The question is at which share of Ga replaced by In the mean nearest-neighbour distance of GaP (zinc blende) reaches 2.4182 Å, within 0.0100 Å. Calculations with PET-OMat-S in UPET are used to answer it. It should be recorded that runs were possible at 0, 25, 50, 75 and 100 % and at no other settings.

The initial run at 100 % returned 2.5805 Å. Because the first run was made at the extreme setting and its result was too high, the search can proceed in one direction only. The run at 75 % followed and gave 2.4767 Å. According to a linear estimate based on the last two runs, the target lies at about 61 %. The nearest possible setting is 50 %, and it gave 2.4499 Å. A linear estimate from the last two results places the target near 20 %. The run at 25 %, the closest setting available, gave 2.4198 Å. This result falls within the accepted tolerance around the target of 2.4182 Å. No further setting was tested.